The following question is considered: at which strain along [001] under uniaxial stress is a maximum zone-centre phonon frequency without LO shift of 233 cm⁻¹ obtained for VPt (Pmma), within 1 cm⁻¹? It is answered by calculations with r2SCAN in VASP 6.6.1. The settings open to calculation are restricted to 0, +1.5, +3 and +4.5 %.

A value of 258 cm⁻¹ results from the first run, at 0 %. The first run was made at the outermost setting available, and the value it gave lies above the target. Only settings on one side therefore remain, and the next run is made at +1.5 %, which gives 245 cm⁻¹. A linear estimate from the last two runs places the target at about +2.9 %. The run is therefore made at +3 %, the nearest available setting, and yields 239 cm⁻¹. If the last two runs are joined by a straight line, the target is reached at about +4.5 %. The nearest setting that can be used is +4.5 %, where the value is 233 cm⁻¹. This is within the tolerance, and the search ends.